# Screening of crystals that contain silicon for a target minimum direct gap

Among 8 crystals that contain silicon, a crystal with a minimum direct gap of 0.884 eV within 0.200 eV is sought. The candidates are calculated one after another with PBEsol in SIESTA. The crystal structures had previously been relaxed with HSE06. The following table gives the mean atomic mass of every candidate, which is known in advance.

```json
[
  {"candidate": "Si2N2O", "structure": "Cmc2_1", "mean atomic mass (u)": 20.04},
  {"candidate": "SrSiO3", "structure": "cubic perovskite", "mean atomic mass (u)": 32.74},
  {"candidate": "MgSiO3", "structure": "Cmcm", "mean atomic mass (u)": 20.08},
  {"candidate": "Cu2SiS3", "structure": "Cmc2_1", "mean atomic mass (u)": 41.89},
  {"candidate": "ZrTi2SiO8", "structure": "Cmmm", "mean atomic mass (u)": 28.59},
  {"candidate": "Si3Sn3N8", "structure": "C2", "mean atomic mass (u)": 39.46},
  {"candidate": "Ag2SiSe3", "structure": "Cmc2_1", "mean atomic mass (u)": 80.12},
  {"candidate": "ZnAg2SiTe4", "structure": "I-4", "mean atomic mass (u)": 102.45}
]
```

Earlier results indicate that, within crystals that contain silicon, the minimum direct gap mostly falls as the mean atomic mass rises: those with a higher mean atomic mass have a smaller minimum direct gap. The search was directed on this basis. A value of 5.149 eV is found for the first candidate, Si2N2O. The value is too high, and ZnAg2SiTe4, having a higher mean atomic mass of 102.45 u, is therefore examined. It gives 0.717 eV. This crystal is therefore the one that was sought, and the search was concluded after two runs.